# Finding the biaxial strain in the (001) plane that gives Ga2BAs2P (Imm2) the wanted density

At which biaxial strain in the (001) plane does the density of Ga2BAs2P (Imm2) reach 4.79 g/cm³, within 0.01 g/cm³? I answer this question with r2SCAN+D3(BJ) calculations in GPAW. For this question, I am limited to 0, +1, +2 and +3 %.

I start with a run at 0 % and obtain 4.97 g/cm³. My result is too high at this point. Since stretching a crystal usually lowers its density, the next setting should be +1 %. It gives 4.90 g/cm³. If I draw a straight line through the last two results, it meets the target near +2.6 %. I run the closest available setting, +3 %, and obtain 4.79 g/cm³. With this I have reached 4.79 g/cm³ within the tolerance, after three runs in all.

The following table gives all of these runs in the order in which I made them.

| strain (%) | density (g/cm³) |
|---|---|
| 0 | 4.97 |
| 1 | 4.90 |
| 3 | 4.79 |